### Finding the share of In replaced by Pb that gives In5SbAs4 (Cm) a chosen lattice parameter b

The aim is to find the share of In replaced by Pb at which In5SbAs4 (Cm) has a lattice parameter b of 4.392 Å, within 0.002 Å. The runs were made with LDA in SIESTA. Runs are possible at 0, 6.67, 10 and 20 %, and not at any setting in between.

Starting at 10 %, the calculation gives 4.388 Å. With the result too low and only one point so far, a second run at 20 % is needed. It yields 4.392 Å. This meets the target of 4.392 Å within the tolerance, and no further runs are needed.